The target is a volume per atom of 26.43 Å³ for Na4MgTe2Cl2 (I4/mmm), within 0.01 Å³. The setting to vary is the strain along [110] under uniaxial stress. Each run uses PBE in CP2K. The available settings are -2.25, -1.5, -0.75 and 0 %, and no others.

We begin at 0 % and get 26.51 Å³. The current value is too high. Physics tells us that stretching a crystal usually gives it more volume. This points to −0.75 %, which gives 26.43 Å³. This is within the tolerance. The search ends.